The search varies the biaxial strain in the (100) plane until the density of V2H (C222) matches 5.894 g/cm³ within 0.008 g/cm³, using PET-MAD-S 1.6 in UPET. Only the settings -2.4, -1.6, -0.8 and 0 % are available for this search.

The search begins at 0 %, which yields 5.854 g/cm³. The current value is too low. It is known that stretching a crystal usually lowers its density. This points the search to -1.6 %, and the run there gives 5.943 g/cm³.

A linear estimate from the last two runs puts the target near -0.72 %. The run at -0.8 %, the closest setting available, gives 5.892 g/cm³. This lies within the tolerance, so the search stops here.